A target maximum zone-centre phonon frequency without LO shift of 441.1 cm⁻¹, with a tolerance of 0.4 cm⁻¹, is set for PdP2 (C2/c). The required biaxial strain in the (001) plane is located by calculations with PET-OMat-S in UPET. Runs are possible only at the following settings: 0, +0.5, +1 and +1.5 %.

The first run, at 0 %, gives 443.0 cm⁻¹. +1 % was chosen next and gave 438.1 cm⁻¹. It was selected because the first run, made at an extreme setting, gave a value that was too high, which leaves only the settings on one side.

From a straight line through the two most recent results, the target is expected near +0.39 %. At +0.5 %, the closest available setting, 440.8 cm⁻¹ is obtained. This lies within the tolerance of the target, and the search is stopped here.